**Which of the crystals that contain zirconium has the wanted formation energy**

Goal: a formation energy of −1.89 eV/atom, within 0.10 eV/atom. Candidates: 15 crystals that contain zirconium. Method: WC in SIESTA, one candidate per run. Earlier calculations provide the volume per atom. The table shows it for each candidate.

| candidate | volume per atom (Å³) |
|---|---|
| ZrSnPb2O6 (Pmm2) | 14.3 |
| ZrTiO4 (P-4m2) | 10.4 |
| Zr2TiGeO8 (I-4) | 10.6 |
| Zr2HfPb3O9 (Pm) | 14.4 |
| ZrHfCo4Si4 (Cmmm) | 13.2 |
| Ca2ZrTiO6 (I4/m) | 12.1 |
| Zr2VWO8 (Cmmm) | 11.9 |
| ZrSiN2O (Cc) | 15.4 |
| Zr3Hf5Si8 (Pm) | 17.0 |
| Zr5Hf3Si8 (Pm) | 17.2 |
| ZrRh (CsCl type) | 17.4 |
| ZrNb7N8 (Cmmm) | 10.8 |
| Ba2ZrPbO6 (P4/mmm) | 15.3 |
| ZrHfSi2 (P2_1/m) | 17.1 |
| LuZrHf2 (Pmm2) | 22.9 |

We choose by volume per atom. For crystals that contain zirconium, a larger volume per atom has mostly gone with a higher formation energy. The calculation for ZrSnPb2O6 comes first. It gives a formation energy of −2.03 eV/atom. The value is too low. A larger volume per atom should help, so we try Zr2HfPb3O9 (14.4 Å³). It gives −2.65 eV/atom. The result for Zr2HfPb3O9 moved away from the target. This goes against the rule of thumb. So the volume per atom is not all that counts. The search goes on. Since the value is too low, we try Zr3Hf5Si8, which has a larger volume per atom of 17.0 Å³. Result: −0.94 eV/atom. A linear estimate from the last two results gives a volume per atom of about 15.6 Å³. The closest remaining candidate is ZrSiN2O (15.4 Å³). Its result is −1.96 eV/atom. This crystal matches the target. The search ends.